Finding the biaxial strain in the (001) plane that gives Zn5TeSe3S (Imm2) a chosen volume per atom

This section searches for the biaxial strain in the (001) plane that gives Zn5TeSe3S (Imm2) a volume per atom of 23.1 Å³, within 0.1 Å³, using PET-OMAD-S in UPET 0.3.1. Calculations are available only at the following settings: -1.6, -0.8, 0, +0.8 and +1.6 %.

A first run at 0 % yields 22.8 Å³. So far the result is too low, and stretching a crystal usually gives it more volume. The search therefore moves to +1.6 %, on the side that corrects this, and obtains 23.1 Å³. Since this is close enough to 23.1 Å³, within the tolerance, no further runs are needed. The search took two runs in total.